Matching a desired Young's modulus across crystals of space group Cm

Calculations with UPET at the PET-OMat-S level are applied to 16 crystals of space group Cm, one at a time, to find a crystal whose Young's modulus is 283 GPa within 10 GPa.

The table below lists the mean nearest-neighbour distance of each candidate, taken from earlier calculations.

```
candidate,mean nearest-neighbour distance (Å)
SiGe3,2.4331
Si7GeSn2C2,2.1440
Zn4CdTe2Se2S,2.4981
Ga2In2Sb3As,2.6436
Sn4TeSe2S5,2.6564
Ag4TeSeS4,2.6095
Si9C,2.1878
AlInB6N8,1.5567
Sc2Al3InN6,2.0803
TaNbBi2,2.8819
Ca4I5Br3,3.0152
Si4Ge5Pb,2.4455
Cd6Te5S,2.7683
Fe3Ni3Se4,2.4188
Ta2Nb2SbAs4P3,2.6010
Ni3PtW,2.5578
```

Earlier results for crystals of space group Cm point to a common trend: where the mean nearest-neighbour distance is larger, the Young's modulus is mostly lower. This relation guided the choice of candidates.

1. Ni3PtW is taken as the first candidate and yields 245 GPa.
2. Since the target is undershot, the next candidate is Fe3Ni3Se4, whose mean nearest-neighbour distance is smaller at 2.4188 Å, and it returns 66 GPa.
3. With Fe3Ni3Se4 the search moves away from the target, which indicates that the mean nearest-neighbour distance alone does not decide the outcome. As the result falls short of the target, the search turns to a crystal with a smaller mean nearest-neighbour distance, namely AlInB6N8 (1.5567 Å), and obtains 288 GPa.

As this result meets the target within the tolerance, this crystal is the one being looked for, and the search was complete after three runs.